We seek the share of N replaced by C at which Ca2N (R-3m) attains a lattice parameter a of 3.601 Å to within 0.004 Å, determining it through r2SCAN calculations in VASP. Calculations are available only at 0, 8.33, 14.29 and 25 %, so the answer has to be drawn from these settings.

The first run, at 8.33 %, gives 3.626 Å. Being too high, the value calls for a second run to find the direction, and at 14.29 % this yields 3.642 Å. Since the last step led away from the target, the calculation is placed on the other side at 0 % and returns 3.602 Å. As this result falls within the tolerance around the target of 3.601 Å, the search stopped at this point.